### Biaxial strain in the (110) plane needed for a chosen mean nearest-neighbour distance in KNaNiF4 (I4mm)

This entry tracks a search for the biaxial strain in the (110) plane that brings the mean nearest-neighbour distance of KNaNiF4 (I4mm) to 2.1087 Å, within 0.0030 Å, using PBE calculations in VASP 6.6.1. Calculations are available only at the following settings: -2, -1, 0, +1 and +2 %.

At 0 %, the starting point, the result is 2.1374 Å. The value so far is too high. Since stretching a crystal usually moves its atoms apart, the next setting to try is -1 %, which gives 2.1231 Å. A straight line through the last two runs reaches the target at about -2.0 %. The nearest available setting is -2 %, which gives 2.1097 Å. That meets the target within the tolerance, which ends the search after three runs.